The goal is a maximum gap near the Fermi level of 2.950 eV, within 0.100 eV. The candidates are 11 arsenic-doped crystals. We calculate them one after the other with PBEsol, using Quantum ESPRESSO 7.5.

The table below shows the distance to the site's neighbours for each candidate. These values come from earlier calculations.

| candidate | crystal structure | defect | mean distance to neighbours (Å) |
|---|---|---|---|
| La3YO6 | P3m1 | As-doped, cell of 30 atoms | 2.8178 |
| CsAuTe | Pmma | As-doped, −2.4% biaxial strain in the (001) plane, cell of 24 atoms | 2.4284 |
| BeCd3SeS3 | R3m | As-doped, cell of 32 atoms | 2.2425 |
| TiSiC2 | P3m1 | As-doped, cell of 48 atoms | 2.3445 |
| Cd4TeS3 | P-43m | As-doped, cell of 32 atoms | 2.5878 |
| BN | zinc blende | As-doped, cell of 54 atoms | 1.8274 |
| HgTe | P3_121 | As-doped, cell of 24 atoms | 2.6573 |
| NbPO5 | P4/nmm | As-doped, cell of 28 atoms | 1.6935 |
| ScTlS2 | P6_3/mmc | As-doped, cell of 32 atoms | 2.7191 |
| Li5GaTeN2 | P4/mmm | As-doped, cell of 36 atoms | 2.7764 |
| BaLi2MgP2O8 | P-3 | As-doped, cell of 42 atoms | 1.7151 |

We use a trend from earlier results. In arsenic-doped crystals, a larger distance to the site's neighbours usually comes with a smaller maximum gap near the Fermi level.

For As-doped NbPO5, the first candidate, the maximum gap near the Fermi level is 3.267 eV.

This is too high. So we pick a crystal with a larger distance to the site's neighbours: As-doped BaLi2MgP2O8, with 1.7151 Å. It gives 4.870 eV.

As-doped BaLi2MgP2O8 gives a result further from the target. This contradicts the rule of thumb. Other things besides the distance to the site's neighbours matter. We keep searching. As the value was too high, As-doped BeCd3SeS3 was taken next because of its larger distance to the site's neighbours of 2.2425 Å. A value of 1.020 eV was obtained.

The result is too low, so we go to a smaller distance to the site's neighbours. The next candidate is As-doped BN (distance to the site's neighbours 1.8274 Å). We get 3.011 eV.

The search ends here, after four runs. This is the crystal we looked for.